We want to know the share of Y replaced by Lu for which the Debye temperature of NaYS2 (R-3m) comes to 322 K within 3 K. Calculations with PBEsol, carried out in VASP 6.6.1, will tell us. For this task, the runs have been set up at 0, 33.3, 66.7 and 100 % and at no other settings.

A first run at 33.3 % gives a value of 342 K.
That is above the target, but one point is not enough to know in which direction to move. A second run at 66.7 % gives 324 K.
This meets the target of 322 K within the tolerance, and the search is complete.